## The volume per atom of TiMo3N4 (P-6m2) as a function of biaxial strain in the (11-20) plane

Calculations with PBE, done in VASP, are used to find the biaxial strain in the (11-20) plane at which the volume per atom of TiMo3N4 (P-6m2) comes to 10.157 Å³, within a tolerance of 0.020 Å³. For reference, the available settings are 0, +1, +2 and +3 %, and no others.

A first run is made at +3 %. The result is 10.458 Å³. The value so far is too high. Since stretching a crystal usually gives it more volume, the next run moves to +1 %, which gives 10.157 Å³. This falls within the tolerance, so the search is complete.